# Adjusting thickness of a film with (11-20) faces to reach a given band gap in Zn4TeS3 (P3m1)

The thickness of a film with (11-20) faces that brings the band gap of Zn4TeS3 (P3m1) to 2.57 eV ± 0.02 eV is sought, using r2SCAN in VASP. Before the calculations, each structure was relaxed with PBEsol. Permitted settings for the runs are 3.9, 5.9, 7.8 and 9.8 Å. Intermediate values are not available.

Run 1 is at 9.8 Å: 2.20 eV.

The opening run at the end of the available range fell short of the target. With one side excluded, 5.9 Å is tried next. It gives 2.56 eV. The target is met within the tolerance, which ends the search.